# Which of the crystals of space group I4/mmm has the required shear modulus

We seek, among 12 crystals of space group I4/mmm, a crystal whose shear modulus is 29.5 GPa to within 4.0 GPa. Each candidate is calculated in turn using PET-OMat-S in UPET. Values of mean nearest-neighbour distance for the candidates, known from earlier calculations, are given in the table.

| candidate | mean nearest-neighbour distance (Å) |
|---|---|
| Sc5In2N7 | 2.25 |
| LuFe2B2C | 1.86 |
| Ca4Bi2O | 2.73 |
| TaAl2Co | 2.71 |
| Mg2Ni4RhRuC2 | 2.10 |
| ZrTi2N3 | 2.11 |
| Mn2Co3Pt2 | 2.48 |
| Li6SeS2 | 2.50 |
| Ti2Nb2C3N | 2.18 |
| ZrHf4N5 | 2.26 |
| Zr2Pd | 2.91 |
| TaGa3 | 2.70 |

For crystals of space group I4/mmm, earlier results indicate that the shear modulus is mostly lower where the mean nearest-neighbour distance is larger. The choice of candidates follows this trend.

1. We begin with Mg2Ni4RhRuC2 and obtain 85.3 GPa.
2. The result exceeds the target. We therefore choose Li6SeS2, whose mean nearest-neighbour distance is larger (2.50 Å), and obtain 29.4 GPa.

The search therefore ends with this crystal.